### Matching a set ionisation energy within films that contain germanium

For 12 films that contain germanium, the question is which one has an ionisation energy of 8.586 eV, give or take 0.200 eV. The ionisation energy of each candidate is calculated in turn with r2SCAN+rVV10 in VASP 6.6.1. All structures were first relaxed with PBE, and these relaxed structures were used here.

For each candidate, the band gap is already known from earlier calculations:

| candidate | crystal structure | film | band gap (eV) |
|---|---|---|---|
| GeSnO4(010) | Cmmm | 6.6 Å | 1.650 |
| Ge3Sn(11-20) | R3m | 8.5 Å, H-capped | 0.897 |
| GeSn(110) | zinc blende | 6.6 Å, H-capped | 1.102 |
| SiGe5(11-20) | P3m1 | 8.1 Å, H-capped | 1.309 |
| ZrGeO4(100) | I-4m2 | 7.7 Å | 3.207 |
| GeSnS2(010) | Cm | 7.9 Å | 1.202 |
| TiGe2O6(001) | C2 | 17.6 Å | 4.462 |
| GeSnTeSe(11-20) | R3m | 19.1 Å | 0.617 |
| GeO2(0001) | P3_221 | 9.6 Å | 3.808 |
| Ge2N2O(110) | Imm2 | 11.8 Å | 2.062 |
| SiGe3(10-10) | P6_3mc | 3.5 Å, H-capped | 1.893 |
| Ge2Sb2Te5(010) | Cm | 12.2 Å | 0.583 |

For films that contain germanium, earlier results suggest that the ionisation energy is mostly higher where the band gap is larger. Candidates are chosen with this in mind. First in line is SiGe3(10-10), with an ionisation energy of 5.086 eV. With the result too low, TiGe2O6(001) follows, having a larger band gap of 4.462 eV. It gives 8.529 eV. This is the crystal that was looked for, so the search ends here.